Among 13 crystals of space group P-42m that contain nitrogen, one with a band gap of 1.490 eV, within 0.060 eV, is sought. Candidates are calculated one at a time with PBE in CP2K. Earlier calculations give the formation energy of each candidate, as listed in the table below.

| candidate | formation energy (eV/atom) |
|---|---|
| YScAl2N4 | -1.34 |
| ScAl2BN4 | -1.08 |
| YGa6InN8 | -0.46 |
| ScAl2GaN4 | -1.19 |
| YGa2InN4 | -0.50 |
| Y2ScAlN4 | -1.36 |
| ScAlGa2N4 | -0.92 |
| AlGa2SbN4 | -0.12 |
| Al2InBN4 | -0.67 |
| YAl2InN4 | -0.93 |
| AlGa6InN8 | -0.51 |
| ScGa6InN8 | -0.52 |
| ScAl2InN4 | -1.04 |

The choice is guided by earlier results for crystals of space group P-42m that contain nitrogen, in which the band gap is mostly smaller where the formation energy is higher. First, YGa2InN4 is calculated, giving 0.790 eV. The result is too low, which points to a lower formation energy. The next candidate is therefore ScAlGa2N4, with a formation energy of -0.92 eV/atom, and it gives 2.369 eV. The last two results, joined by a straight line, point to a formation energy of about -0.69 eV/atom. Of the remaining crystals, Al2InBN4, with -0.67 eV/atom, is closest and gives 1.976 eV. Since the result is too high, AlGa6InN8 is taken next, with its higher formation energy of -0.51 eV/atom. It gives 1.391 eV. A straight line through the last two results puts the target at a formation energy of about -0.54 eV/atom. Of the crystals left, ScGa6InN8 comes nearest, at -0.52 eV/atom, and gives 1.465 eV. The result meets the target of 1.490 eV within the tolerance, so this is the crystal sought.